### The volume per atom of MgB2 (P6/mmm) as a function of share of Mg replaced by Ti

We seek the share of Mg replaced by Ti that brings the volume per atom of MgB2 (P6/mmm) to 8.538 Å³. The tolerance is 0.060 Å³. Calculations use PET-OMAD-S in UPET. Calculations are available only at 0, 25, 50, 75 and 100 %.

A first run at 50 % yields 8.850 Å³.

The result is too high. To find the direction, we run at 0 % and obtain 9.479 Å³.

A straight line through the last two runs reaches the target at about 75 %. The nearest available setting is 75 %. It gives 8.579 Å³.

This value is close enough to 8.538 Å³. The search is complete after three runs.